Matching a target work function within films that contain copper

One candidate at a time, PBE runs in the unnamed code look for a crystal among 10 films that contain copper with a work function of 4.435 eV, within 0.020 eV. From earlier calculations, the candidates have the following mean nearest-neighbour distances:

<table>
<tr><th>candidate</th><th>crystal structure</th><th>film</th><th>mean nearest-neighbour distance (Å)</th></tr>
<tr><td>Al4CuIr(11-20)</td><td>R-3m</td><td>8.3 Å</td><td>2.478</td></tr>
<tr><td>Al4Cu3(100)</td><td>C2/m</td><td>4.4 Å</td><td>2.584</td></tr>
<tr><td>Al4Cu3Ir2(100)</td><td>–</td><td>9 Å, Ir at the surface</td><td>2.390</td></tr>
<tr><td>In4CuAg(100)</td><td>I422</td><td>13.7 Å</td><td>2.809</td></tr>
<tr><td>CuAuPd(001)</td><td>–</td><td>12 Å, Cu at the surface</td><td>2.659</td></tr>
<tr><td>Cu3AuSn4(010)</td><td>C2/m</td><td>4.3 Å</td><td>2.592</td></tr>
<tr><td>Cu2Sb(001)</td><td>P4/nmm</td><td>6.1 Å</td><td>2.618</td></tr>
<tr><td>Al2CuIr(110)</td><td>Cmme</td><td>10.8 Å</td><td>2.529</td></tr>
<tr><td>CuPd3Sn4(10-10)</td><td>P-3m1</td><td>10.7 Å</td><td>2.707</td></tr>
<tr><td>Ni2Cu5(11-20)</td><td>R-3m</td><td>6.3 Å</td><td>2.450</td></tr>
</table>

Since a larger mean nearest-neighbour distance has mostly meant a smaller work function for films that contain copper in earlier results, the next candidate is picked by its mean nearest-neighbour distance.

1. Al4CuIr(11-20) comes first. Its work function is 4.476 eV.
2. This is too high. The next candidate should have a larger mean nearest-neighbour distance. Al2CuIr(110), at 2.529 Å, gives 4.727 eV.
3. Moving away from the target, Al2CuIr(110) shows that mean nearest-neighbour distance is not the only factor. The search goes on. To come down, the next choice is CuPd3Sn4(10-10), whose mean nearest-neighbour distance of 2.707 Å is larger. It gives 4.216 eV.
4. A straight line through the last two results puts the target at a mean nearest-neighbour distance of about 2.631 Å. Of those left, Cu2Sb(001) comes nearest (2.618 Å) and gives 4.727 eV.
5. A straight line through the two latest results reaches the target at a mean nearest-neighbour distance of about 2.669 Å. Next is CuAuPd(001), the closest left at 2.659 Å, giving 4.435 eV.

This crystal is the one the search was looking for.